At which pressure does the density of AlNi2Cu4Pt (R-3m) reach 10.29 g/cm³, give or take 0.03 g/cm³? Calculations with MACE-MPA-0 in MACE can answer that. Results can be obtained for 0, 3, 6 and 12 GPa and nothing in between.

The search opens at 3 GPa, with a result of 10.12 g/cm³. Physics gives a clear hint here, since pressure raises the density. As the value so far is too low, the next step is 6 GPa, which yields 10.28 g/cm³. This is close enough to the target of 10.29 g/cm³, and the search stops.